Finding a crystal with a chosen formation energy among crystals that contain magnesium

Which of 12 crystals that contain magnesium has a formation energy of -0.64 eV/atom, within 0.07 eV/atom? To find out, we calculate the formation energy of one candidate after another with HSE06 in VASP.

The mean atomic mass of each candidate is already known and is listed in the following table.

```
candidate,structure,mean atomic mass (u)
NaMg2AlSe4,I-42m,51.81
MgGeSe3,R-3,66.77
MgTaVO6,Cm,39.13
MgCdTe2,Pmc2_1,97.98
MgGeO3,R-3,28.99
MgPb2SeS2,I4/mmm,96.97
Mg3ZnTeSe2S,Amm2,56.99
MgZn3Se4,P-4m2,67.04
Mg4ZnHgAs4,P3m1,66.29
Mg3ZnSe2S2,Cmm2,45.04
MgGa2SiAs4,Aem2,61.44
MgHgSn2As4,I-4,95.25
```

The choice of candidates is guided by earlier results for crystals that contain magnesium, in which a higher mean atomic mass mostly came with a higher formation energy. We start with NaMg2AlSe4, which gives -1.29 eV/atom. To bring the value up, we go to a higher mean atomic mass. The candidate MgZn3Se4, at 67.04 u, gives -1.00 eV/atom. The result lies below the target. We therefore move to a higher mean atomic mass and calculate MgHgSn2As4 (95.25 u), which yields -0.24 eV/atom. Taken together, the results and the search rule indicate that the wanted crystal should have a mean atomic mass in the range from 67.04 u to 95.25 u. None of the untried candidates has a mean atomic mass in this range, so the search stops here. Of all crystals computed, MgZn3Se4 came closest, with -1.00 eV/atom.